# The band gap of Ge3N4 (P6_3/m) as a function of biaxial strain in the (0001) plane

This section follows a search for the biaxial strain in the (0001) plane at which the band gap of Ge3N4 (P6_3/m) equals 1.903 eV within 0.040 eV, using PBE+D3(BJ) in Quantum ESPRESSO 7.5. These calculations start from structures relaxed with PBEsol, not with the method used for the properties themselves. Runs exist for -1.5, -0.75, 0, +0.75 and +1.5 % and for no other settings, so the question has to be answered on this grid.

A first calculation at 0 % yields 2.167 eV.
The result is too high, but from one point we cannot yet see the direction. A second run at -0.75 % gives 2.316 eV.
Drawing a straight line through the last two results, we expect the target near +1.33 %. We run the closest available setting, +1.5 %, and obtain 1.819 eV.
With the target between the values at 0 % and +1.5 %, the next setting is +0.75 %, between the two, and the result is 2.001 eV.
At this point the target of 1.903 eV is bracketed by the neighbouring settings +0.75 % and +1.5 %, yet both results still miss the tolerance. The closest result belongs to +1.5 %, namely 1.819 eV. If we join the two results by a straight line, it crosses the target at about +1.15 %.

The table below lists every run described above, in the order in which it was made.

```
strain (%)  band gap (eV)
0                   2.167
-0.75               2.316
1.5                 1.819
0.75                2.001
```